The aim is to find the pressure at which the lattice parameter c of MgPbS2 (P3m1) reaches 7.61 Å, within 0.01 Å. Calculations with r2SCAN in GPAW 26.7.0 are used. Results can be obtained for 0, 2, 4 and 8 GPa, but not for intermediate or other settings.

At 0 GPa, the first run yields 7.81 Å. As the value is too high and pressure usually shortens the lattice parameters, the next run uses 4 GPa. The result is 7.67 Å. The direction was right, the step too short. A run further on, at 8 GPa, gives 7.61 Å. With the target of 7.61 Å met within tolerance, no further run is needed. The search took three runs.

Summary of all runs in order of execution:

```
pressure (GPa)  c (Å)
0                7.81
4                7.67
8                7.61
```